Finding a crystal with a target band gap among crystals of space group P-4m2 that contain tin

Among 11 crystals of space group P-4m2 that contain tin, I looked for one with a band gap of 0.5 eV (within 0.1 eV), calculating candidates one by one with r2SCAN in the unnamed code.

The mean nearest-neighbour distance of each candidate is known from earlier calculations and is listed below.

```
candidate     mean nearest-neighbour distance (Å)
Si3SnO8                                     1.629
Ge3Sn                                       2.530
In2Au2SnSb                                  2.881
Ni3Ag3Sn2                                   2.677
ZnSnS2                                      2.470
Si2GeSn                                     2.475
ZnSnP2                                      2.413
ZnSnSb2                                     2.691
SiGe2Sn                                     2.486
Cs3TlSn2Cl12                                2.717
Y2Pt2GeSn                                   2.817
```

For crystals of space group P-4m2 that contain tin, previous results indicate that the mean nearest-neighbour distance and the band gap tend to move in opposite directions: where the mean nearest-neighbour distance is larger, the band gap is mostly smaller. This informs the order of candidates.

The first candidate is Ni3Ag3Sn2, with a calculated band gap of 0.0 eV. The value is too low. Moving to a smaller mean nearest-neighbour distance, the next candidate was SiGe2Sn, with 2.486 Å, and it gave 0.3 eV. Draw a straight line through the last two points. It reaches the target at a mean nearest-neighbour distance of roughly 2.359 Å. ZnSnP2, at 2.413 Å, is the closest match left. It gives 0.9 eV. Since the result is above the target, I chose a crystal with a larger mean nearest-neighbour distance, namely Si2GeSn (2.475 Å), which gave 0.4 eV. This is the crystal in question, and the search ends after four runs.